Finding the biaxial strain in the (001) plane at which KLaSn2O6 (P4/mmm) reaches a target volume per atom

Calculations with r2SCAN in VASP were used to determine the biaxial strain in the (001) plane at which KLaSn2O6 (P4/mmm) attains a volume per atom of 13.80 Å³, within 0.03 Å³. Only the settings 0, +0.8, +1.6 and +2.4 % are accessible in the present set of runs.

A first calculation at +1.6 % results in 13.73 Å³.

At this stage the result was too low. It is known that stretching a crystal usually gives it more volume, so +2.4 % was chosen next, giving 13.89 Å³.

Between the adjacent settings +1.6 % and +2.4 % the result passes through the target of 13.80 Å³, yet neither falls within the tolerance. +1.6 % gives the nearest value, 13.73 Å³. Interpolating linearly, the target would be met at about +1.95 %.